### Searching point defects in crystals that contain indium for a given change in volume per atom

Problem: from 15 point defects in crystals that contain indium, find a crystal with a change in volume per atom of -3.6 % (tolerance 0.4 %). The change in volume per atom is computed with PBEsol in GPAW for one candidate at a time.

Values of distance to the site's neighbours, known from earlier calculations, are as follows for each candidate.

| candidate | crystal structure | defect | mean distance to neighbours (Å) |
|---|---|---|---|
| Al2InAsP2 | P3m1 | O-doped, cell of 24 atoms | 2.217 |
| In2SeS2 | Cc | 25% Br | 2.969 |
| InAu2SnBi2 | R3m | 12.5% As | 2.784 |
| In5AgS8 | F-43m | 20% Zn | 2.511 |
| In2AsP | P-4m2 | 12.5% Sn | 2.718 |
| KGa2In2 | I4/mmm | 10% Al | 2.785 |
| AlGa2InS6 | R3 | Zn-doped, cell of 30 atoms | 2.528 |
| BaIn2AgIr | I4mm | Pd-doped, cell of 25 atoms | 2.742 |
| AlGaIn2As4 | R3m | Sn-doped, cell of 32 atoms | 2.667 |
| ScInN2 | R-3m | 25% Ti, +1.6% biaxial strain in the (0001) plane | 2.224 |
| InHgPt | P4_2/mmc | 25% Au | 2.828 |
| Al2In3As4P | R3m | Cd-doped, cell of 30 atoms | 2.613 |
| Al3In2AsP4 | Imm2 | 25% Si | 2.558 |
| Al2In2AsN3 | Pm | Te-doped, cell of 32 atoms | 2.632 |
| InAs | zinc blende | 25% Pb | 2.773 |

Earlier results for point defects in crystals that contain indium show that those with a larger distance to the site's neighbours mostly have a larger change in volume per atom. This guides the choice of candidates.

First, Sn-doped AlGaIn2As4 is calculated, with a change in volume per atom of 2.1 %.

The result is above the target. The next candidate should have a smaller distance to the site's neighbours, and ScInN2 with 25% Ti (distance to the site's neighbours 2.224 Å) gives -1.6 %.

The value is too high. Moving to a smaller distance to the site's neighbours, we calculate O-doped Al2InAsP2, whose distance to the site's neighbours is 2.217 Å, and obtain -3.4 %.

Since this value is within the tolerance of the target, the crystal is the one sought, found after three runs.